Our task is to find the biaxial strain in the (001) plane at which Ag2Mo5 (Fmmm) has a density of 10.404 g/cm³, within 0.020 g/cm³. We shall do this by running r2SCAN calculations in VASP. Runs are possible at -2.25, -1.5, -0.75 and 0 %, and at no other settings in between or beyond these.

Starting at −0.75 %, we obtain 10.361 g/cm³. At the moment the value is too low. It helps to recall that stretching a crystal usually lowers its density. Following this, we choose −1.5 %, and the result is 10.454 g/cm³. Between the neighbouring settings −1.5 % and −0.75 %, the result passes the target of 10.404 g/cm³, yet neither lands within the tolerance. The search therefore ends without a match. The nearest result is 10.361 g/cm³, for −0.75 %, and interpolating in a straight line puts the target at about −1.10 %.